Among 11 sheets that contain bromine, we look for one whose band gap is 3.0 eV, to within 0.1 eV. Each candidate is calculated separately with PBEsol, using GPAW.

The following table gives the mean nearest-neighbour distance for each candidate, as obtained in earlier calculations.

| candidate | mean nearest-neighbour distance (Å) |
|---|---|
| BaIBr | 3.2830 |
| VAsBr | 2.4951 |
| GeBr2 | 2.7957 |
| Zn3NiBr8 | 2.5523 |
| TiCoBr2O2 | 2.1295 |
| CrNiBr6 | 2.4349 |
| Bi2Br5Cl | 2.8108 |
| TiPbPBr | 2.5352 |
| Mg2IBr3 | 2.6548 |
| Bi2BrClO2 | 2.5718 |
| Fe3NiI4Br4 | 2.6203 |

For sheets that contain bromine, earlier results suggest a simple trend: the mean nearest-neighbour distance and the band gap tend to rise together, so a larger mean nearest-neighbour distance mostly means a larger band gap. We let this trend guide the search.

We begin with Zn3NiBr8, which gives 1.0 eV.

Since the value is too low, the next candidate should have a larger mean nearest-neighbour distance. We take Bi2Br5Cl, with 2.8108 Å, which gives 3.0 eV.

That matches the target of 3.0 eV, so this is the crystal we wanted, and the search is complete after two runs.